## Locating a given minimum direct gap among crystals that contain aluminium

This record addresses the following question: which of 9 crystals that contain aluminium has a minimum direct gap of 1.0 eV, within 0.1 eV? The minimum direct gap is calculated for one candidate at a time with LDA in the unnamed plane-wave code.

For reference, the mean nearest-neighbour distances of the candidates, taken from earlier calculations, are as follows.

```json
[
  {"candidate": "ScAlO3 (R3c)", "mean nearest-neighbour distance (Å)": 1.8934},
  {"candidate": "GaAlP2 (Cm)", "mean nearest-neighbour distance (Å)": 2.3390},
  {"candidate": "LaNb2AlO8 (C2)", "mean nearest-neighbour distance (Å)": 1.9065},
  {"candidate": "Al6Sb3As2P (P3m1)", "mean nearest-neighbour distance (Å)": 2.4895},
  {"candidate": "GaAlSb2 (Cm)", "mean nearest-neighbour distance (Å)": 2.6240},
  {"candidate": "LaLuAl2O6 (P4/mmm)", "mean nearest-neighbour distance (Å)": 1.9775},
  {"candidate": "LaScAl2O6 (P4/mmm)", "mean nearest-neighbour distance (Å)": 1.9617},
  {"candidate": "AlIn3P4 (P-43m)", "mean nearest-neighbour distance (Å)": 2.4255},
  {"candidate": "Al2S3 (R-3)", "mean nearest-neighbour distance (Å)": 2.3612}
]
```

Among crystals that contain aluminium, a larger mean nearest-neighbour distance has mostly gone with a smaller minimum direct gap in earlier results, and the search uses this as a guide.

GaAlSb2 is taken first. Its minimum direct gap comes out as 0.4 eV. Too low, so the search moves to a smaller mean nearest-neighbour distance. Al6Sb3As2P, with 2.4895 Å, gives 0.5 eV. Since the result is below target, AlIn3P4 is chosen for its smaller mean nearest-neighbour distance of 2.4255 Å. It gives 1.2 eV. The search ended without a match. Taken together, the results so far and the search rule place the wanted crystal at a mean nearest-neighbour distance between 2.4255 Å and 2.4895 Å, but none of the untried candidates falls in that range. The closest result was that of AlIn3P4, at 1.2 eV.